Which of 13 films that contain aluminium has an ionisation energy of 6.79 eV, within 0.07 eV? We calculate the ionisation energy with r2SCAN in the unnamed code, one candidate at a time.

Earlier calculations provide the band gap of all candidates, listed here.

| candidate | crystal structure | film | band gap (eV) |
|---|---|---|---|
| AlGa2N3(100) | Imm2 | 7.9 Å | 2.2 |
| YAlO3(11-20) | R-3c | 10.6 Å | 4.8 |
| AlGa3PN3(010) | Cm | 8.3 Å | 1.6 |
| Al2GaAsP2(010) | Imm2 | 3.9 Å | 2.4 |
| AlInO3(11-20) | R3c | 5.2 Å | 2.2 |
| YAlInN3(11-20) | P3m1 | 8.1 Å | 1.2 |
| Al2SbP(11-20) | P3m1 | 18.4 Å | 1.0 |
| AlGaIn4As6(010) | Cm | 12.6 Å | 1.1 |
| Al3GaP2N2(11-20) | P3m1 | 8.7 Å | 1.4 |
| Al3SbAs2(11-20) | P3m1 | 6.2 Å | 0.4 |
| Al2InN3(11-20) | P3m1 | 9.8 Å | 1.5 |
| Al2CS(11-20) | R3m | 3.5 Å | 2.3 |
| Al2GaIn2As5(11-20) | R3m | 4.1 Å | 2.0 |

For films that contain aluminium, earlier results suggest that the ionisation energy is mostly higher where the band gap is larger. We use this as a guide. The first candidate is Al3GaP2N2(11-20), and its ionisation energy comes out as 5.28 eV. The value is too low. YAlO3(11-20), whose band gap is larger at 4.8 eV, comes next and gives 6.79 eV. This crystal meets the target within the tolerance, and no further candidates need to be checked.